Our aim was to tune the pressure until the change in volume per atom of Ag3Sn (P-6m2) came within 0.300 % of -2.565 %. All runs were done in Quantum ESPRESSO 7.5 with WC. Only the settings 2.5, 5, 7.5 and 10 GPa were possible for the runs.

The first run, at 7.5 GPa, gives -6.367 %.

This is lower than we want, and we need a second point to see which way to go. At 5 GPa we get -4.523 %.

A straight line through the last two runs reaches the target at about 2.3 GPa. The nearest setting we can use is 2.5 GPa, and it gives -2.432 %.

That lies within the tolerance of the target, so no more runs are needed.

The table below lists all the runs described above, in the order in which they were made.

| pressure (GPa) | change in volume (%) |
|---|---|
| 7.5 | -6.367 |
| 5 | -4.523 |
| 2.5 | -2.432 |